## Density of Sc2Ni2SnTe (R3m) as a function of pressure

Which pressure gives Sc2Ni2SnTe (R3m) a density of 6.987 g/cm³, within 0.030 g/cm³? Runs with PBEsol in VASP settle it. The available settings are 0, 3, 6 and 9 GPa, and no others can be run.

At 0 GPa the result is 6.792 g/cm³.

So far the result is too low. Because pressure raises the density, the search moves to 3 GPa, which gives 6.973 g/cm³.

This is within the tolerance of the target, so the search ends.